The question here is which of 10 films that contain indium has a band gap of 0.898 eV, to within 0.060 eV. I calculated the band gap of the candidates one after another with PBEsol, using VASP 6.6.1. Table 1 lists the mean nearest-neighbour distance of each candidate, taken from earlier calculations.

| candidate | crystal structure | film | mean nearest-neighbour distance (Å) |
|---|---|---|---|
| GaIn3P4(010) | Cm | 8.1 Å | 2.4295 |
| In2WMoAs2(100) | C2/m | 4.7 Å | 2.7342 |
| In2PBr(100) | Pmn2_1 | 6.2 Å | 2.6972 |
| In4Au(110) | Ccce | 11.3 Å | 2.7815 |
| Sc2AlIn3N6(010) | C2/m | 9.6 Å | 2.1226 |
| Ti6InPb(0001) | – | 10 Å, In at the surface | 2.7847 |
| Ga2InB2P5(100) | I-4m2 | 7.2 Å | 2.1360 |
| ScGaIn2N4(010) | – | 9 Å, Ga at the surface | 2.1949 |
| ScAl2InO6(10-10) | P-3m1 | 5.6 Å | 1.8867 |
| InNi2Sb(010) | Pmn2_1 | 12.2 Å | 2.5208 |

I chose candidates using a trend seen in earlier results for films that contain indium: those with a larger mean nearest-neighbour distance mostly have a smaller band gap.

The first candidate was InNi2Sb(010), for which I obtained a band gap of 0.000 eV. That is too low. Moving to a smaller mean nearest-neighbour distance, I calculated Ga2InB2P5(100), whose mean nearest-neighbour distance is 2.1360 Å, and found 0.000 eV. Since the result is below the target, the next candidate was ScAl2InO6(10-10), with a smaller mean nearest-neighbour distance of 1.8867 Å. This gave 2.384 eV. A linear estimate from the last two results places the target near a mean nearest-neighbour distance of 2.0421 Å. The nearest remaining candidate is Sc2AlIn3N6(010), with 2.1226 Å, which gave 0.396 eV. After four runs, the search ends without a match. The results so far, together with the rule that guided the search, place the wanted crystal at a mean nearest-neighbour distance between 1.8867 Å and 2.1226 Å, yet none of the untried candidates falls in that interval. The closest value I obtained was 0.396 eV, for Sc2AlIn3N6(010).